## Finding the pressure that gives CaCO3 (R-3c) the wanted lattice parameter c

For CaCO3 (R-3c), the lattice parameter c is to be brought to 14.557 Å, within 0.100 Å, by varying the pressure. Calculations with r2SCAN in GPAW supply the values. Runs can be performed at 0, 5, 10 and 20 GPa and at no other settings.

The first run, at 5 GPa, gives 16.335 Å.

The value so far is too high. Since pressure usually shortens the lattice parameters, the next setting is 20 GPa. It gives 14.623 Å.

This meets the tolerance. The search is complete.